The question here is which biaxial strain in the (001) plane gives HfTiCN (P4/mmm) a Fermi velocity of 6.67 ×10⁵ m/s, within 0.01 ×10⁵ m/s. It is answered by a series of PBE calculations in VASP 6.6.1. Calculations are available only at the settings 0, +0.5, +1 and +1.5 %.

A first calculation at 0 % gives a value of 6.73 ×10⁵ m/s. First run: extreme setting, value too high. Only the settings on one side remain, so +0.5 % comes next. Result: 6.67 ×10⁵ m/s. Since this value is within the tolerance of the target value, no further runs are needed.